The question considered here is the biaxial strain in the (100) plane at which AgSbS2 (C2/c) attains a volume per atom of 23.58 Å³, with a tolerance of 0.06 Å³. Calculations with r2SCAN, carried out in VASP, are used to answer it. Calculations are available only at -2.4, -1.2, 0, +1.2 and +2.4 %.

At 0 %, the starting point, the calculation gives 24.17 Å³. So far the result is too high. It is known that stretching a crystal usually gives it more volume. The search therefore moves to -2.4 %, and the result there is 23.61 Å³. The value is thus close enough to the target of 23.58 Å³, and the search concludes.